The lattice parameter b of TaMo (Cmmm) depends on the share of Mo replaced by Nb, and the task is to find the setting at which it equals 4.6171 Å within 0.0008 Å. All calculations use PBEsol in VASP. Runs can be carried out only at 0, 6.25, 12.5 and 25 %, so the answer has to be found among these settings.

The first calculation, at 0 %, gives 4.6066 Å. With the first run at an extreme setting and its value too low, all remaining choices lay on one side. Of these, 12.5 % was taken next. Its result was 4.6196 Å. Since the results at 0 % and 12.5 % bracket the target, a setting between them, 6.25 %, is tried next and gives 4.6155 Å. No available setting meets the target. The neighbouring settings 6.25 % and 12.5 % give results on either side of 4.6171 Å, but both lie outside the tolerance. Of the two, 6.25 % comes closer, with 4.6155 Å, and a linear interpolation between them places the target at about 8.7 %.